### Screening crystals of space group Immm by minimum direct gap

We search 8 crystals of space group Immm for a minimum direct gap of 0.894 eV, with a tolerance of 0.070 eV. Candidates are calculated one by one using LAK in VASP. The geometries used here come from earlier relaxations with r2SCAN. Each candidate's mean atomic mass is already available. The table lists it.

| candidate | mean atomic mass (u) |
|---|---|
| RbO | 50.73 |
| Y2Se3 | 82.95 |
| LiC | 9.48 |
| Y2TaN3O | 59.54 |
| Ba2PdO3 | 71.51 |
| Pb3TeSe2 | 151.19 |
| ZrTi3O8 | 30.23 |
| Sc4AlN5 | 27.68 |

The search is guided by earlier results for crystals of space group Immm: where the mean atomic mass is higher, the minimum direct gap is mostly smaller. For ZrTi3O8, the first candidate, the calculation gives 2.615 eV. The result exceeds the target. We pick a crystal with a higher mean atomic mass, Y2Se3 at 82.95 u, and obtain 2.432 eV. The value is too high. Pb3TeSe2, with a higher mean atomic mass of 151.19 u, comes next and gives 0.929 eV. With this result the target of 0.894 eV is met, and the search among the crystals is complete.